### Adjusting the pressure to reach a target lattice parameter b in Sc2GaN3 (Immm)

Using PET-OMat-S+D3(BJ) in UPET, I searched for the pressure at which the lattice parameter b of Sc2GaN3 (Immm) equals 4.3394 Å, within a tolerance of 0.0070 Å. Runs are possible only at the following settings: 0, 5, 10 and 20 GPa.

I began at 0 GPa, which gave 4.4771 Å. It is known that pressure usually shortens the lattice parameters. As the value was too high, the next run used 5 GPa, and the result was 4.4386 Å.

A linear estimate based on the last two runs gives about 17.9 GPa, so I took the nearest available setting, 20 GPa. It gave 4.3439 Å. With this result the target is met within the tolerance, after three runs.